Among 10 films with (11-20) faces, we look for an ionisation energy of 4.030 eV within 0.080 eV, calculating one candidate after another with r2SCAN+D3(BJ) in VASP 6.6.1. Before these calculations, all structures were relaxed with a different method, r2SCAN.

Below is the band gap of each candidate, as obtained in earlier calculations.

```json
[
  {"candidate": "In2SbAs(11-20)", "crystal structure": "R3m", "film": "4.5 Å", "band gap (eV)": 1.557},
  {"candidate": "Al4SbAs2P(11-20)", "crystal structure": "P3m1", "film": "10.2 Å", "band gap (eV)": 1.396},
  {"candidate": "BaSrO2(11-20)", "crystal structure": "P-6m2", "film": "9.1 Å", "band gap (eV)": 1.309},
  {"candidate": "Mg3HgSe2S2(11-20)", "crystal structure": "P3m1", "film": "10.4 Å", "band gap (eV)": 2.145},
  {"candidate": "ZnCdHgTe3(11-20)", "crystal structure": "P3m1", "film": "9.0 Å", "band gap (eV)": 1.528},
  {"candidate": "GaInSbP(11-20)", "crystal structure": "P3m1", "film": "4.2 Å", "band gap (eV)": 1.621},
  {"candidate": "Zn2TeSe(11-20)", "crystal structure": "P3m1", "film": "4.2 Å", "band gap (eV)": 3.204},
  {"candidate": "MgHgSe2(11-20)", "crystal structure": "R3m", "film": "4.3 Å", "band gap (eV)": 2.315},
  {"candidate": "InBSb2(11-20)", "crystal structure": "P3m1", "film": "6.1 Å", "band gap (eV)": 0.167},
  {"candidate": "InAs(11-20)", "crystal structure": "wurtzite", "film": "10.7 Å", "band gap (eV)": 1.138}
]
```

Candidates are chosen using a trend seen in earlier results for films with (11-20) faces. Those with a larger band gap mostly show a higher ionisation energy.

1. The first result, for ZnCdHgTe3(11-20), is 5.399 eV.
2. To bring the value down, the next candidate has a smaller band gap. This is InBSb2(11-20) at 0.167 eV, giving 4.036 eV.

The result is close enough to 4.030 eV, and this crystal completes the search.